At which biaxial strain in the (001) plane does the minimum direct gap of LaAlO3 (cubic perovskite) reach 4.829 eV, within 0.020 eV? Calculations with HSE06 in the unnamed plane-wave code are used to find out. All structures had been relaxed with LDA before these calculations. Results can be obtained at 0, +0.75, +1.5 and +2.25 %, but not at intermediate settings.

The first run, at 0 %, gives 5.051 eV. A value too high at the extreme setting leaves settings on one side only. Of these, +0.75 % comes next. Its result is 4.934 eV. A linear estimate from the last two results puts the target near +1.42 %. The closest setting available, +1.5 %, gives 4.818 eV. With the target at 4.829 eV, the result falls within the tolerance. The search therefore stops.